Aim: find the strain along [100] under uniaxial stress at which Zn2Al3InO8 (Cm) has a mean nearest-neighbour distance of 1.902 Å, within 0.001 Å. The runs use PBEsol+D3(BJ) in SIESTA. For reference, the available settings are -1, 0, +1 and +2 %, and no others.

First run at 0 %: 1.906 Å. −1 % was chosen next because stretching a crystal usually moves its atoms apart and the last value was too high. It comes out at 1.902 Å. This meets the target of 1.902 Å to within the tolerance, and the search ends.